Screening crystals that contain germanium for a given band gap

We searched 11 crystals that contain germanium for one with a band gap of 2.842 eV, to within 0.200 eV. Candidates were calculated one after the other with HSE06@PBE in GPAW. The crystal structures used here had been relaxed beforehand with PBE. The mean atomic mass of every candidate is known in advance and is listed below.

```json
[
  {"candidate": "SiGe (Pmna)", "mean atomic mass (u)": 50.4},
  {"candidate": "GaAuGeTe4 (I-4)", "mean atomic mass (u)": 121.4},
  {"candidate": "Ge2TeSe (R-3m)", "mean atomic mass (u)": 88.0},
  {"candidate": "Zr3Ge3N8 (Imm2)", "mean atomic mass (u)": 43.1},
  {"candidate": "ZrHfGe2O8 (P2)", "mean atomic mass (u)": 45.2},
  {"candidate": "Cd4SiGeSn2O12 (R-3)", "mean atomic mass (u)": 49.0},
  {"candidate": "Si3Ge13 (Cm)", "mean atomic mass (u)": 64.3},
  {"candidate": "Zr2SiGeO8 (Cmmm)", "mean atomic mass (u)": 34.3},
  {"candidate": "SiGe3O8 (P2/m)", "mean atomic mass (u)": 31.2},
  {"candidate": "SiGeO4 (P3)", "mean atomic mass (u)": 27.5},
  {"candidate": "SiGeO4 (P-6m2)", "mean atomic mass (u)": 27.5}
]
```

The choice is guided by earlier results for crystals that contain germanium: those with a higher mean atomic mass mostly have a smaller band gap. We started with Si3Ge13, which gives 0.698 eV. The value lies below the target. A crystal with a lower mean atomic mass is therefore next: Zr2SiGeO8, whose mean atomic mass is 34.3 u. It gives 3.072 eV. A straight line through the last two results puts the target at a mean atomic mass of about 37.2 u. Of the candidates left, Zr3Ge3N8 comes nearest (43.1 u), and it gives 1.727 eV. We ended the search at this point. Both the values obtained so far and the rule used to pick candidates indicate that the wanted crystal should have a mean atomic mass between 34.3 u and 43.1 u. No candidate left untried lies in this window. The nearest value came from Zr2SiGeO8 (3.072 eV).